## Which of the crystals that contain palladium has the wanted density of states near the Fermi level?

Out of 12 crystals that contain palladium, we wanted the one whose density of states near the Fermi level is 0.29 states/eV per atom, give or take 0.01 states/eV per atom. Each candidate was calculated in turn with PBE, using CP2K. For the crystal structures, a relaxation with another method, PBE+D3(BJ), was done first.

The mean atomic mass of every candidate was known beforehand. Here it is:

| candidate | structure | mean atomic mass (u) |
|---|---|---|
| PdS2 | CdI2 type | 56.85 |
| TiPd2Te4Se2 | P3m1 | 103.23 |
| Y2AlPd3I2 | I-4m2 | 97.23 |
| TiPdMoS6 | Cm | 49.18 |
| Ta2PdS6 | C2/m | 73.41 |
| NiPdTe4 | P2/m | 112.59 |
| TaNbPdSe6 | Cm | 94.90 |
| AlPd3Bi2I2 | I-4m2 | 127.25 |
| AlPd4RuI2 | I4/mmm | 100.94 |
| AlIn2Pd3I2 | I-4m2 | 103.71 |
| TaNbPdS6 | Cm | 63.63 |
| AlGa2Pd3I2 | I-4m2 | 92.44 |

The choice is guided by earlier results for crystals that contain palladium: in those, a higher mean atomic mass mostly came with a higher density of states near the Fermi level.

I started with Ta2PdS6, which gives 0.13 states/eV per atom. That is too low, so the next candidate should have a higher mean atomic mass: AlGa2Pd3I2, with a mean atomic mass of 92.44 u. It gives 0.30 states/eV per atom. This is close enough to the target of 0.29 states/eV per atom, so the search ends here, after two runs.